Finding the biaxial strain in the (001) plane that gives InP (zinc blende) a desired in-plane stress

To find out which biaxial strain in the (001) plane gives InP (zinc blende) an in-plane stress of -1.9 GPa, within 0.2 GPa, we carry out a series of PET-OMat-S+D3(BJ) calculations in UPET 0.3.1. Calculations are available only at the following settings: -2, -1, +1 and +2 %.

We begin at -1 % and obtain -0.9 GPa.
The value so far is too high. Since more stretching needs more tensile stress, the next setting to try is -2 %, which gives -1.8 GPa.
With that, the target is met within the tolerance, and the search ends.